**Searching among films that contain scandium for a wanted band gap**

Using PBE in SIESTA 5.4.2, we calculate the band gap of 11 films that contain scandium one by one until a value of 1.222 eV, within 0.100 eV, turns up. We start from the mean nearest-neighbour distance of each candidate, known from earlier calculations:

| candidate | crystal structure | film | mean nearest-neighbour distance (Å) |
|---|---|---|---|
| Sc2O3(0001) | P-3m1 | 11.1 Å | 2.124 |
| ScInN2(010) | Pmmn | 4.6 Å | 2.231 |
| ScCdHg2(0001) | – | 7 Å, Hg at the surface | 3.070 |
| ScInCdO4(11-20) | R3m | 5.2 Å | 2.069 |
| ScInO3(100) | C2/m | 11.5 Å | 2.076 |
| ScZn2Cd(0001) | – | 7 Å, Zn at the surface | 2.898 |
| YScN2(11-20) | – | 8 Å, Sc at the surface | 2.150 |
| LaScAu2(110) | – | 10 Å, Sc at the surface | 2.933 |
| Y2ScBiN4(11-20) | – | 8 Å, Bi at the surface | 2.206 |
| Sc2BiBrO4(101) | P4/mmm | 7.2 Å | 2.124 |
| Sc2ZnPt(110) | – | 9 Å, Sc at the surface | 2.756 |

We choose candidates with one rule in mind: in earlier results for films that contain scandium, those with a larger mean nearest-neighbour distance mostly had a smaller band gap.

Candidate one: YScN2(11-20). Result: 1.377 eV. The last value is too high. A larger mean nearest-neighbour distance points to ScInN2(010), at 2.231 Å, which gives 1.173 eV. The value is within the tolerance, so the search ends with this crystal after two runs.